Biaxial strain in the (111) plane as a control on the mean nearest-neighbour distance of CdS (zinc blende)

The aim here is to find the biaxial strain in the (111) plane at which CdS (zinc blende) attains a mean nearest-neighbour distance of 2.5352 Å, to within 0.0009 Å. The mean nearest-neighbour distance is computed with PBEsol in Quantum ESPRESSO. No settings other than -1, 0, +1 and +2 % were considered in the runs.

The search opens with a run at 0 %, which gives 2.5264 Å.

The current value is too low, and the physics offers a clear guide here: stretching a crystal usually moves its atoms apart. Following this, the search turns to +2 %, where the value is 2.5356 Å.

This meets the target of 2.5352 Å within the tolerance, which concludes the search after two runs.